Among 15 crystals that contain aluminium, I looked for a bulk modulus of 162.62 GPa to within 6.00 GPa, calculating one candidate at a time with PET-OMat-S in UPET 0.3.1. Earlier calculations already give the volume per atom of each candidate, and I have collected them in the table below.

```
candidate            volume per atom (Å³)
TaAl (P4/mmm)                       16.80
VMnAl2B2 (Amm2)                     10.57
Al3InAg4Te8 (C2)                    32.33
AlIn5Sb3As3 (P3m1)                  31.91
Y2Sc4AlN7 (R3m)                     11.98
AlNi4 (I4/m)                        11.16
YScAlN3 (C2/m)                      11.65
AlIn4As2P3 (R3m)                    26.46
Al4CoNiIr2 (P4/mmm)                 12.94
TiTa4Al18W (Cmmm)                   15.82
Mn4Al3 (I4/mmm)                     12.04
AlGaInSb3 (Cc)                      32.10
InAlSb2 (R3m)                       33.25
Sc3Al3Ga2Ru (P-62m)                 17.84
Y2AlGa3N6 (P1)                      13.30
```

In earlier results for crystals that contain aluminium, a larger volume per atom is mostly paired with a lower bulk modulus. I used that pattern to decide which candidate to try. I began with InAlSb2 and got 43.40 GPa. That is too low, so next comes a crystal with a smaller volume per atom: TiTa4Al18W, with 15.82 Å³. It gives 128.77 GPa. Since the value is too low, I chose VMnAl2B2, with a volume per atom of 10.57 Å³, which is smaller. The result is 161.04 GPa. VMnAl2B2 meets the target with 161.04 GPa, after three runs.